### Matching a wanted minimum direct gap within crystals of two elements

This section looks for a minimum direct gap of 6.24 eV, within 0.20 eV, among 10 crystals of two elements. We compute the minimum direct gap of each candidate separately, with PBEsol0 in VASP 6.6.1. A separate relaxation with PBEsol gave the crystal structures used here. The mean atomic mass of each candidate is already known. The table lists it.

```
candidate,structure,mean atomic mass (u)
K3Sb,P6_3/mmc,59.76
ZrO2,rutile,41.07
RbCl,CsCl type,60.46
HfO2,P4_2/mnm,70.16
AlN,wurtzite,20.49
KCl,CsCl type,37.27
Ge3Sb4,P31c,100.70
TiO2,rutile,26.62
Au2O,Pn-3m,136.65
InAs,zinc blende,94.87
```

Earlier work on crystals of two elements shows a trend. A higher mean atomic mass mostly comes with a smaller minimum direct gap. The next candidate is chosen with this in mind.

For Ge3Sb4, the first candidate, the minimum direct gap is 0.77 eV. The result is too low. We turn to a lower mean atomic mass and choose TiO2 (26.62 u). It yields 4.04 eV. Too low. The next candidate should have a lower mean atomic mass. AlN, at 20.49 u, gives 6.22 eV. This crystal meets the target of 6.24 eV. No more candidates need testing.